Adjusting the lattice parameter a of AlH3 (R-3c) by pressure

This section follows a search for the pressure at which the lattice parameter a of AlH3 (R-3c) equals 4.276 Å within 0.010 Å, using PBEsol in Quantum ESPRESSO 7.5. It is worth keeping in mind that the runs are limited to a fixed set of settings, namely 0, 1.5, 3, 4.5 and 6 GPa.

We start at 0 GPa and obtain 4.344 Å.

Our current result is too high. We know from physics that pressure usually shortens the lattice parameters. This points to 3 GPa as the next setting, and the calculation gives 4.221 Å.

Drawing a straight line through the last two results, we expect the target near 1.7 GPa. We run the closest available setting, 1.5 GPa, and obtain 4.276 Å.

The result therefore meets the target of 4.276 Å within the tolerance, and we end the search.